This section determines the biaxial strain in the (110) plane required for MnGa4 (Im-3m) to reach a mean nearest-neighbour distance of 2.3736 Å within 0.0020 Å. All runs were performed in GPAW at the LDA level. Of all conceivable settings, runs are possible only at -1, 0, +1 and +2 %.

At 0 %, the first calculation yielded 2.3648 Å.

As the result is too low and stretching a crystal usually moves its atoms apart, the search was moved accordingly. With +1 %, 2.3735 Å was obtained.

The target of 2.3736 Å is thereby met within the tolerance, and the search was stopped.